The question was at which thickness of a film with (11-20) faces the ionisation energy of LiBC (P6_3/mmc) would be 3.84 eV, with a tolerance of 0.03 eV. It was answered by runs with revTPSS in VASP. Structural relaxation had been carried out earlier with a different method, r2SCAN. The runs were restricted to the following settings: 4.1, 5.5, 6.9 and 8.2 Å.

The run at 6.9 Å came first and gave 4.44 eV. With the result too high and no direction yet known, the next run was placed at 4.1 Å. It gave 3.84 eV. This lay within the tolerance, and no further settings were tried.